Here we want to know what biaxial strain in its plane brings the band gap of Mo2Se3S (single layer) to 1.47 eV, within a tolerance of 0.01 eV. Each step is a calculation with PBEsol using the unnamed plane-wave code. You cannot pick any value you like here. Runs are possible at 0, +0.75, +1.5 and +2.25 %, and at no other settings.

The first calculation, at 0 %, gives 1.60 eV. Because we started at an extreme setting and the result was too high, there is only one direction left to go. Next comes +1.5 %, which gives 1.47 eV. Here the result matches the target of 1.47 eV within the tolerance, and the search ends.